# Adjustment of the transverse strain of YB2 (P6/mmm) by variation of the strain along [1-100] under uniaxial stress

This page records a search for the strain along [1-100] under uniaxial stress that gives YB2 (P6/mmm) a transverse strain of −0.113 %, within 0.020 %. All runs were made with PBEsol in ABINIT 10.8.3. Runs can be performed at the following settings only: -1.5, -0.75, +0.75 and +1.5 %.

A first run at +1.5 % gives −0.221 %.

It is known that a crystal that is stretched in one direction usually shrinks across it. With the current value too low, the search was therefore moved to +0.75 %, which gave −0.110 %. With this, the target of −0.113 % is met within the tolerance, and the search is ended.